**Screening crystals of space group Fm-3m by density**

We searched 8 crystals of space group Fm-3m for one with a density of 9.3 g/cm³, within 0.3 g/cm³, computing the density of each candidate in turn with PBE in VASP 6.6.1.

Below, each candidate is shown with its known mean atomic mass.

<table>
<tr><th>candidate</th><th>mean atomic mass (u)</th></tr>
<tr><td>Si3B4</td><td>18</td></tr>
<tr><td>Be3Mo</td><td>31</td></tr>
<tr><td>Pt</td><td>195</td></tr>
<tr><td>HfCl7</td><td>53</td></tr>
<tr><td>Mn3Ag</td><td>68</td></tr>
<tr><td>Na3Al</td><td>24</td></tr>
<tr><td>Ca2TiAlC6N6</td><td>19</td></tr>
<tr><td>Ga2PtF6</td><td>50</td></tr>
</table>

The choice is guided by earlier results for crystals of space group Fm-3m, in which a higher mean atomic mass mostly came with a higher density.

Starting with Be3Mo, we obtain 5.0 g/cm³.

This is too low, so we turned to a crystal with a higher mean atomic mass: Mn3Ag, whose mean atomic mass is 68 u, gives 7.5 g/cm³.

The value is below the target, and the next candidate therefore has a higher mean atomic mass. For Pt, with 195 u, the result is 17.4 g/cm³.

Taken together, the results so far and the rule guiding the search place the wanted crystal at a mean atomic mass between 68 u and 195 u, but none of the remaining untried candidates falls in that range. The closest result was that of Mn3Ag, at 7.5 g/cm³, so the search ends here after three runs without a match.